# Finding the biaxial strain in the (001) plane at which TiSi (Cmmm) reached a chosen minimum optical phonon frequency

The task was to find the biaxial strain in the (001) plane that brought the minimum optical phonon frequency of TiSi (Cmmm) to 138.46 cm⁻¹, within 0.90 cm⁻¹. Each run was an r2SCAN calculation done in the unnamed code. We could only run calculations at 0, +1.5, +3 and +4.5 %, so we limited the search to these settings.

Our first run was at 0 %. It gave 140.91 cm⁻¹. We had started at one end of the range, and the result there was already too high. Because no setting lay further out on that side, the search could only continue in the other direction. The next run used +3 % and returned 132.38 cm⁻¹. A linear estimate from the last two runs put the target near +0.9 %. We used +1.5 %, the closest setting we could take, and obtained 136.29 cm⁻¹. No available setting gave a value within the tolerance. The target of 138.46 cm⁻¹ was between the results for 0 % and +1.5 %, and since these two were neighbours, there was nothing left to test between them. We recorded +1.5 % as the closest, with 136.29 cm⁻¹, and noted that a straight line between the two results crossed the target at about +0.8 %.